Among crystals of space group Cm: finding a crystal with a given transverse speed of sound

The question was which of 11 crystals of space group Cm had a transverse speed of sound of 2.684 km/s, within 0.030 km/s. We calculated the transverse speed of sound one candidate at a time, with Stillinger-Weber in LAMMPS. The table shows the volume per atom of the candidates, as found in earlier calculations.

<table>
<tr><th>candidate</th><th>volume per atom (Å³)</th></tr>
<tr><td>Zn6Cd2SeS7</td><td>21.443</td></tr>
<tr><td>ZnCdHgSe3</td><td>26.081</td></tr>
<tr><td>Zn5Te4Se</td><td>27.186</td></tr>
<tr><td>Cd6Te5Se</td><td>32.870</td></tr>
<tr><td>Zn4Cd2Se3S3</td><td>22.889</td></tr>
<tr><td>Zn2Cd2TeSe3</td><td>26.534</td></tr>
<tr><td>Zn5HgSe2S4</td><td>21.768</td></tr>
<tr><td>Cd4HgTeSe4</td><td>28.948</td></tr>
<tr><td>Zn5SeS4</td><td>20.519</td></tr>
<tr><td>Cd4TeSeS2</td><td>27.661</td></tr>
<tr><td>Zn2HgSeS2</td><td>22.614</td></tr>
</table>

For crystals of space group Cm, earlier data linked volume per atom and transverse speed of sound. A larger volume per atom mostly came with a lower transverse speed of sound. That guided which candidate we tried.

The search began with Cd4TeSeS2, which gave 2.400 km/s. This was too low. We picked Zn4Cd2Se3S3, with a smaller volume per atom of 22.889 Å³. The result was 2.663 km/s. This crystal met the target of 2.684 km/s. The search ended.